### SnO2 (rutile): biaxial strain in the (001) plane required for a given minimum direct gap

The aim was to find the biaxial strain in the (001) plane at which the minimum direct gap of SnO2 (rutile) reached 2.80 eV, within 0.03 eV. This was determined by calculations with HSE06@PBE in GPAW. The crystal structures had been relaxed beforehand with PBEsol. Only the settings -4.5, -3, -1.5 and 0 % were open to calculation.

Starting at 0 %, the calculation returned 2.73 eV.

The first run, at an extreme setting, had fallen short of the target. With only one direction open, -3 % came next. Its result was 3.04 eV.

The target lay between the results at -3 % and 0 %, so -1.5 %, between the two, was tried next. It gave 2.89 eV.

Neither -1.5 % nor 0 % gave a result within the tolerance, although the two settings were neighbours and their results enclosed the target of 2.80 eV. Of the two, 0 % was closer, with 2.73 eV. The target would have been reached at about -0.7 % on a straight line between them.